The aim is to find the biaxial strain in the (001) plane at which the mean nearest-neighbour distance of Cr3Si (Pm-3n) reaches 2.311 Å, within 0.001 Å. Calculations with r2SCAN-L in VASP answer this. The set of possible settings was limited to 0, +1, +2 and +3 %.

At 0 %, the calculation yields 2.305 Å. The result so far is too low. It is known that stretching a crystal usually moves its atoms apart. The next run therefore uses +1 %. It gives 2.311 Å. This value meets the target of 2.311 Å within the tolerance. The search is complete.